# Debye temperature across crystals that contain gallium: looking for a match

Question for this entry: which of the 10 crystals that contain gallium reaches a Debye temperature of 346.2 K (within 10.0 K)? Each candidate gets its own SevenNet-0 calculation in SevenNet 0.13.0.

From earlier calculations I already have the mean nearest-neighbour distance of each candidate:

<table>
<tr><th>candidate</th><th>structure</th><th>mean nearest-neighbour distance (Å)</th></tr>
<tr><td>GaIn5As2N4</td><td>P31m</td><td>2.22</td></tr>
<tr><td>AlGaIn2S6</td><td>P-6m2</td><td>2.46</td></tr>
<tr><td>Li2Ga2TeO3</td><td>C2</td><td>1.98</td></tr>
<tr><td>Al2Ga2Sb3P</td><td>Pm</td><td>2.53</td></tr>
<tr><td>YGaN2</td><td>P-4m2</td><td>2.10</td></tr>
<tr><td>AlGa7SbP7</td><td>Cm</td><td>2.39</td></tr>
<tr><td>YSc6GaN8</td><td>P-1</td><td>2.23</td></tr>
<tr><td>Sc2Al3GaIn2O12</td><td>R3</td><td>1.95</td></tr>
<tr><td>Ga2SiO5</td><td>Pnma</td><td>1.72</td></tr>
<tr><td>AlGa2P3</td><td>I-4m2</td><td>2.38</td></tr>
</table>

Among crystals that contain gallium, a larger mean nearest-neighbour distance has mostly gone with a lower Debye temperature in earlier results, so I let that guide the choice. The first candidate is AlGaIn2S6, and its Debye temperature comes out as 267.3 K. Too low. I moved to AlGa2P3, whose mean nearest-neighbour distance is smaller (2.38 Å), and got 349.2 K. AlGa2P3 comes out at 349.2 K, which meets the target of 346.2 K.